Exercise: find the share of Br replaced by Cl for which the volume per atom of Cs2SnPbBr6 (Fm-3m) equals 38.786 Å³ to within 0.300 Å³. We use r2SCAN, as implemented in VASP 6.6.1. The allowed settings are 0, 33.3, 66.7, 83.3 and 100 %, and no others.

We begin at 83.3 %. The result is 36.312 Å³. The value falls short of the target. We do not yet know the direction of change, so a second run is made at 33.3 %. The result is 38.913 Å³. This is within the tolerance. The search ends here. A finer estimate by interpolation puts exactly 38.786 Å³ at about 35.7 %.